Tuning the density of WSe3 (P4/ncc) by biaxial strain in the (001) plane

We ask at which biaxial strain in the (001) plane the density of WSe3 (P4/ncc) reaches 6.33 g/cm³, within 0.01 g/cm³, and answer with PBE+D3(BJ) calculations in the unnamed code. Runs are available at -3, -2, -1 and 0 % and at no other setting.

At 0 %, the first calculation yields 6.26 g/cm³.

With the value too low, the study turns to the side that the physics favours, because stretching a crystal usually lowers its density. It runs -2 % and obtains 6.33 g/cm³. With this the search reaches 6.33 g/cm³ within the tolerance and stops.